## Si5GeC6 (P3m1): finding the right biaxial strain in the (0001) plane for a target volume per atom

So for Si5GeC6 (P3m1), we're looking for the biaxial strain in the (0001) plane where the volume per atom comes out at 10.256 Å³, within 0.040 Å³. The runs are SevenNet-l3i5, done in SevenNet. Runs are possible at -4.5, -3, -1.5 and 0 %. That's the full list.

Start with 0 %. It comes out at 10.789 Å³. Right now we are too high. Here is the physics: stretching a crystal usually gives it more volume. That points to -1.5 %. The result is 10.532 Å³. A linear estimate from the last two runs says about -3.1 %. Closest available is -3 %. It gives 10.281 Å³. That is inside the tolerance. We end the search after three runs.